For NbGe2 (I4/mmm), the biaxial strain in the (001) plane is varied until the density is within 0.020 g/cm³ of 7.838 g/cm³. All runs use MACE-MPA-0 in MACE 0.3.16. Runs exist for -1.5, -0.75, 0, +0.75 and +1.5 % only. Other settings are not covered.

Starting value: 7.891 g/cm³ at 0 %. Value so far: too high. Physically, stretching a crystal usually lowers its density. The search therefore moves to +1.5 %, with the result 7.722 g/cm³. A linear estimate based on the last two runs gives +0.47 %. The closest available setting is +0.75 %. It yields 7.806 g/cm³. The search ends without a match. The target 7.838 g/cm³ lies between the results for the adjacent settings 0 % and +0.75 %, and both are outside the tolerance. +0.75 % comes closest (7.806 g/cm³). A straight line between the two results gives about +0.47 %.

Each run is given below, in the sequence in which it was carried out.

```
strain (%),density (g/cm³)
0,7.891
1.5,7.722
0.75,7.806
```